**The biaxial strain in the (001) plane at which Zn2TeS (P-4m2) reaches a given phonon-limited hole mobility at 300 K in the strained plane**

Search for the biaxial strain in the (001) plane that brings the phonon-limited hole mobility at 300 K in the strained plane of Zn2TeS (P-4m2) to 190.0 cm²/(V s), within 5.0 cm²/(V s). The values are calculated with PBEsol in Quantum ESPRESSO. For the mobility, the bands were fitted to HSE06 in VASP, and the electron–phonon couplings come from a GGA in Quantum ESPRESSO. The calculations can be done at -1.5, 0, +1.5 and +3 % and at no other setting.

Start at 0 %. Result: 223.8 cm²/(V s). The result exceeds the target. To find the direction, a second run is made at -1.5 %. Result: 250.2 cm²/(V s). Draw a straight line through the last two results. It meets the target at roughly +1.9 %. Next run: +1.5 %, giving 189.1 cm²/(V s). That meets the tolerance, and the search stops after three runs.